Here, 13 crystals that contain gallium are candidates. One of them should have a minimum direct gap of 3.0 eV, within 0.1 eV. The candidates are calculated one by one with PBE+D4, using CP2K 2026.2. For the structures, an earlier relaxation with PBE was used.

For each candidate, the mean atomic mass is known in advance. The values are as follows.

```
candidate    structure  mean atomic mass (u)
Al4GaP5            R3m                  33.3
AlGa4P5           Imm2                  46.1
GaBPN              R3m                  31.4
Ga3As2P           Imm2                  65.0
Al3GaIn2N6          Cm                  38.7
Al2GaAs2P         Imm2                  50.8
Al2GaInO6           Cm                  33.5
Ga3AlN4           R-3m                  36.5
Al2Ga5InAs8         Cm                  69.8
AlGaO3            C2/m                  28.9
Ga2O3             C2/m                  37.5
GaAlN2            P3m1                  31.2
Ga5As2P3         I-4m2                  59.1
```

Earlier results are available for crystals that contain gallium. They show that those with a higher mean atomic mass mostly have a smaller minimum direct gap, and the candidates are chosen accordingly.

The first candidate is Al4GaP5. Its minimum direct gap comes out as 2.1 eV.

This is too low. So a crystal with a lower mean atomic mass is taken next: GaAlN2, with 31.2 u. It gives 2.4 eV.

The result is too low. A lower mean atomic mass is therefore sought. AlGaO3 is chosen (28.9 u), and it gives 3.0 eV.

The crystal sought has therefore been found.